This entry searches 14 crystals of space group P-4m2 for an effective electron mass of 0.37 mₑ, within 0.02 mₑ. Each candidate is calculated in turn with PBE in GPAW 26.7.0. Before these calculations, each structure had been relaxed with PBEsol. Earlier calculations give the band gap of each candidate. They are listed below.

| candidate | band gap (eV) |
|---|---|
| YGaN2 | 0.44 |
| Rb2Ge2Br3Cl3 | 0.42 |
| Cd2TeS | 0.57 |
| ZnPbS2 | 0.64 |
| MgHgS2 | 1.15 |
| MgZn2Te3 | 1.58 |
| Cs2Ge2I3Cl3 | 0.41 |
| AlInP2 | 1.63 |
| ZnBeS2 | 3.20 |
| AlInAs2 | 0.72 |
| BeHgS2 | 1.20 |
| Zr3HfO8 | 4.15 |
| ScAlP2 | 1.00 |
| ScAlAs2 | 0.87 |

The choice is guided by earlier results for crystals of space group P-4m2. In these, a larger band gap mostly comes with a larger effective electron mass.

The first candidate is AlInP2. Its effective electron mass comes out at 0.34 mₑ.

Below the target. The search turns to ZnBeS2, whose band gap is 3.20 eV, a larger value. Its result is 0.38 mₑ.

The crystal meets the target. No further candidates are needed.